## Which biaxial strain in the (001) plane brings the maximum atomic spin moment of MnCuAs (Pmm2) to a set value?

We look for the biaxial strain in the (001) plane that brings the maximum atomic spin moment of MnCuAs (Pmm2) to 3.13 μB, with a tolerance of 0.01 μB. Each run uses PBEsol in FLEUR. For this task, you pick your runs from -0.5, 0, +0.5 and +1 % and from nothing else.

At 0 %, the first calculation yields 3.17 μB. This lies too high. To learn which way the value moves, a second run at +1 % follows, giving 3.24 μB. The last two runs, joined by a straight line, suggest about −0.57 %. The closest available choice is −0.5 %, and it yields 3.13 μB. With this result the search is complete.

All runs from the steps above appear in the next table, in the order in which they were made.

```
strain (%)  max. spin moment of an atom (μB)
0                                       3.17
1                                       3.24
−0.5                                    3.13
```